Selection of crystals that contain mercury with a given elastic constant C44

Among 8 crystals that contain mercury, a crystal with an elastic constant C44 within 1 GPa of 20 GPa is sought. Each candidate is calculated in turn with SevenNet-0, using SevenNet. The following table gives each candidate with its formation energy, taken from earlier calculations.

```
candidate   structure  formation energy (eV/atom)
HgSbSe2          R-3m                     -0.1252
ZnCd2HgSe4       P3m1                     -0.5286
Zn6Hg2SeS7       P3m1                     -0.6026
Mn5HgSe2S4       P3m1                     -0.4072
ZnCd2HgS4        P3m1                     -0.5288
Ca2Hg3Si         R-3m                     -0.2834
Cd7HgTe2S6       P3m1                     -0.5112
ZnCd2HgTe4       P3m1                     -0.4016
```

Earlier results for crystals that contain mercury show that those with a higher formation energy mostly have a lower elastic constant C44. This trend guides the choice of candidates.

We start with ZnCd2HgSe4, which gives 11 GPa. This is too low, so a crystal with a lower formation energy is next: Zn6Hg2SeS7, with a formation energy of -0.6026 eV/atom. It gives 20 GPa. This crystal meets the target of 20 GPa within the tolerance, and the search stops.